A search was made for the biaxial strain in the (11-20) plane at which the strain normal to the plane of GaAlN2 (P3m1) equals -0.7 % to within 0.1 %, using PET-OMat-S as implemented in UPET. Calculations are available only at -1.5, -0.75, +0.75 and +1.5 %, so the search is confined to these settings.

The value obtained at +0.75 %, the starting point, is -0.4 %.

Because a crystal that is stretched in a plane usually gets thinner across it, a result that is too high points to the side of the range where +1.5 % lies, and the run at that setting gave -0.7 %. This is close enough to the target of -0.7 %, and the search ended after two runs.